# The minimum direct gap of MgTe (wurtzite) as a function of strain along [11-20] under uniaxial stress

Problem: determine the strain along [11-20] under uniaxial stress that gives MgTe (wurtzite) a minimum direct gap of 3.20 eV ± 0.01 eV. Method: LAK, as run in VASP. For this question, the available settings are -3, -2, -1 and 0 % only.

A first calculation at 0 % gives 3.22 eV.
An extreme setting was used first, and the value it produced is above the target. Because no setting lies further out, the search proceeds inward to −1 %, which gives 3.20 eV.
The target is reached within the tolerance after two runs, and the search ends here.